Finding the biaxial strain in its plane that gives HfSe2 (single layer) a chosen ionisation energy

This section looks for the biaxial strain in its plane at which the ionisation energy of HfSe2 (single layer) comes to 5.370 eV (to within 0.010 eV). The calculations use PBEsol in VASP. A run may be requested at -0.8, 0, +0.8 and +1.6 %, but not at any other setting.

At 0 %, the starting point, the result is 5.459 eV.

This is above the target. With only one result, the direction is not yet known, so a second run at +1.6 % is needed. It yields 5.623 eV.

The last two points, joined by a straight line, reach the target at about -0.87 %. The closest available setting, -0.8 %, gives 5.369 eV.

The value lies inside the tolerance, so the search finishes with three runs.